This section searches for the strain along [001] under uniaxial stress that brings the mean nearest-neighbour distance of Al2Ga2GeO8 (Cm) to 1.8337 Å, within 0.0004 Å. All runs use PBEsol in VASP. The calculations are possible at -2, -1, 0, +1 and +2 % and at no other setting.

We start at 0 % and obtain 1.8293 Å.

The current value is too low, and stretching a crystal usually moves its atoms apart. The next setting is therefore +2 %. It returns 1.8337 Å. Since the value is within the tolerance, the search ends.